We have 10 crystals of space group C2/m that contain tin. We want one with a mean nearest-neighbour distance of 2.4922 Å, give or take 0.0300 Å. Each candidate is calculated in turn with MACE-MPA-0 in MACE. We already know the mean atomic mass of every candidate. It is listed below:

\begin{tabular}{lr}
\hline
candidate & mean atomic mass (u) \\
\hline
GeSn3O8 & 46.40 \\
Ti2MoSnS8 & 47.24 \\
Ni3Cu2Sn2 & 77.23 \\
LaNbSn2O6 & 56.52 \\
Ge2SnTe3 & 107.80 \\
Zn2Sn3O8 & 47.30 \\
Ge2SnS3 & 60.02 \\
Co2NiSn2S2 & 68.30 \\
BaSnP2O8 & 37.16 \\
Ge2SnSe3 & 83.48 \\
\hline
\end{tabular}

We know something from earlier results. In crystals of space group C2/m that contain tin, the mean nearest-neighbour distance is mostly larger when the mean atomic mass is higher. The search uses this.

We start with Ge2SnTe3. The result is 3.0345 Å.

The last result is too high. So the next candidate has a lower mean atomic mass: Ni3Cu2Sn2, at 77.23 u. It gives 2.4830 Å.

This crystal is the one sought. The search took two runs.